Among 15 crystals that contain tantalum, one with a mean nearest-neighbour distance of 1.8070 Å, within 0.0300 Å, is to be found. Candidates are calculated one by one with CHGNet 0.3.0 in the chgnet package.

The following table gives the known mean atomic mass of each candidate.

```
candidate	structure	mean atomic mass (u)
TaAlO4	I4_1md	45.32
TaAlO4	Cmmm	45.32
ScTaO4	Cmc2_1	48.32
TaInO3	R32	68.75
TaNbV2O10	Pm	38.27
TaAs	I4_1md	127.94
TaSbO5	I4mm	54.67
Ta4MoC5	R-3m	87.98
Ta3NbN4O4	Cm	62.98
TaRu	CsCl type	141.01
TiTa2CrO8	Imm2	49.15
TaVO5	P2_1/m	44.56
TaNbV2O8	P-1	41.98
LaTaN2F2	Cmc2_1	64.31
NaTaO3	R3c	50.39
```

We can be guided by a trend seen before in crystals that contain tantalum: those with a higher mean atomic mass mostly have a larger mean nearest-neighbour distance. We start with Ta3NbN4O4. The calculation gives 1.9579 Å. This is too high, so we turn to a crystal with a lower mean atomic mass: TaAlO4 (I4_1md), with 45.32 u. It gives 1.9210 Å. Since the value is too high, we look for a lower mean atomic mass. TaNbV2O10, at 38.27 u, gives 1.8005 Å. That matches the target of 1.8070 Å, and the search is complete.